Finding the biaxial strain in the (001) plane that gives AlGaIn2O6 (Cm) a target band gap

Using HSE06+D4 as run in the unnamed code, calculations are performed for AlGaIn2O6 (Cm) at several values of the biaxial strain in the (001) plane until its band gap lies within 0.01 eV of 2.95 eV. The crystal structures used here had been relaxed beforehand with PBE. It should be kept in mind that the runs are restricted to the settings 0, +1, +2 and +3 %.

As a starting point, a run at +3 % yields 2.73 eV. With the first run at an extreme setting and its value too low, all remaining choices lay on one side. Of these, +2 % was taken next. Its result was 2.85 eV. The last two runs define a straight line that crosses the target at about +1.2 %. Of the available settings, +1 % is closest, and it yields 2.95 eV. This result lies close enough to the target, so no further runs are needed.